This section follows a search for the biaxial strain in the (0001) plane at which the density of GaS (P-6m2) equals 3.87 g/cm³ within 0.01 g/cm³, using PBE+D3(BJ) in VASP 6.6.1. Runs exist for -1.5, 0, +1.5 and +3 % and for no other settings, so the question has to be answered on this grid.

The search begins at 0 %, where the value is 3.95 g/cm³.

Our current result is too high. We know from physics that stretching a crystal usually lowers its density. This points to +1.5 % as the next setting, and the calculation gives 3.87 g/cm³. With this value inside the tolerance, the search is complete after two runs.